Identifying, among crystals that contain tungsten, a crystal with the required mean nearest-neighbour distance

Among 11 crystals that contain tungsten, we seek one whose mean nearest-neighbour distance is 2.73 Å within 0.03 Å, calculating candidates one by one with PBE in ABINIT.

Each candidate's mean atomic mass is known from the outset and appears in the table that follows.

```
candidate,mean atomic mass (u)
Rb2WCl6 (Fm-3m),63.05
WO2 (rutile),71.95
TaW3N4 (P-3m1),98.56
WO3 (Im-3),57.96
HfAlWC (R3m),100.33
RuW (P4/mmm),142.45
WN (WC type),98.92
Ti4WC5 (R-3m),43.54
PtIrWMo (Pmm2),166.77
Li6WO6 (R-3),24.73
TaWMo (P3m1),153.58
```

For crystals that contain tungsten, previous results indicate that the mean nearest-neighbour distance tends to be larger when the mean atomic mass is higher. This tendency informs which candidate is tried.

For Li6WO6, the first crystal calculated, the mean nearest-neighbour distance is 1.92 Å.

Being too low, the result points towards a higher mean atomic mass. The choice falls on TaWMo (153.58 u), which gives 2.77 Å.

A linear estimate places the target at a mean atomic mass of about 147.52 u, and the remaining candidate nearest to it is RuW, whose mean atomic mass is 142.45 u. Its result is 2.76 Å.

The target of 2.73 Å is matched to within the tolerance, and the search among the crystals stops here.